Target: an in-plane stress of 1.62 GPa (tolerance 0.20 GPa) for La3Ni4Si4 (Immm), adjusted through the biaxial strain in the (001) plane. Method: PBEsol, VASP 6.6.1. Within this data set, the setting takes the values -1, -0.5, +0.5 and +1 % only.

The search starts at +0.5 %, with a result of 0.76 GPa. The value obtained so far is too low, and more stretching needs more tensile stress. The search therefore moved to +1 %, where the result is 1.54 GPa. The deviation from the target of 1.62 GPa is within the tolerance, and the search ends after two runs.